The task is to locate the biaxial strain in the (100) plane at which Mg2AlCuSe4 (I-42m) reaches a mean nearest-neighbour distance of 2.4374 Å, with a tolerance of 0.0020 Å. Calculations were done with HSE06 in the unnamed plane-wave code. Only the following settings can be checked: -3, -1.5, 0, +1.5 and +3 %.

Run 1 was made at +1.5 % and gave 2.4611 Å. At this stage the value is too high. Given that stretching a crystal usually moves its atoms apart, 0 % is the setting to try. It returns 2.4536 Å. On a linear estimate the target lies at about -3.2 %. Running at the nearest available setting, -3 %, yields 2.4385 Å. Result within tolerance: -3 %, giving 2.4385 Å. Runs made: three runs.

Each run discussed so far appears in the following table, listed in the order it was made.

```
strain (%)  mean nearest-neighbour distance (Å)
1.5                                      2.4611
0                                        2.4536
-3                                       2.4385
```